Among 8 crystals of space group R3m that contain selenium, one is sought whose band gap is 1.68 eV, within 0.06 eV. Each candidate is calculated in turn, using LDA (VWN) in FLEUR MaX-R8.1. Before these calculations, the structures were relaxed with PBE. The table lists each candidate with its mean atomic mass, which is already known.

```
candidate  mean atomic mass (u)
CaMgTeSe                   67.7
GeSnTeSe                   99.5
Cd2TeSe                   107.8
BaMgTeSe                   92.1
MgCdSe2                    73.7
CdHgSeS                   106.0
CdPbSeS                   107.7
SrMgTeSe                   79.6
```

The choice is guided by earlier results. For crystals of space group R3m that contain selenium, those with a higher mean atomic mass mostly show a smaller band gap.

BaMgTeSe is the first candidate. Its band gap is 1.53 eV.

Since this is too low, SrMgTeSe is chosen next. Its mean atomic mass, 79.6 u, is lower. It gives 1.59 eV.

The result is too low. The next candidate is MgCdSe2, with a lower mean atomic mass of 73.7 u. It gives 1.01 eV.

The result for MgCdSe2 goes the wrong way. The mean atomic mass is therefore not the only factor. The search continues. Since the result is too low, we go to a lower mean atomic mass: CaMgTeSe, at 67.7 u, gives 1.68 eV.

This crystal is the one sought. The search took four runs.